**Finding the strain along [11-20] under uniaxial stress that gives Zn3Cd3SeS5 (P3m1) a chosen minimum direct gap**

What strain along [11-20] under uniaxial stress brings the minimum direct gap of Zn3Cd3SeS5 (P3m1) to 2.22 eV? We accept anything within 0.01 eV and find it with HSE06@PBE calculations in GPAW. These calculations use structures that were relaxed with a different method, PBEsol. The list of possible settings is short: 0, +1, +2 and +3 %. Nothing outside that list can be run.

At +3 %, our first calculation comes out at 2.13 eV. Starting at the edge of the available settings gave a value below what we want. Nothing lies past that edge, so the search can only continue inward, with +1 %. That run gives 2.19 eV.

A straight line through the last two runs reaches the target at about 0.0 %. The nearest setting we can use is 0 %, and it gives 2.22 eV. That falls within the tolerance, so we are done.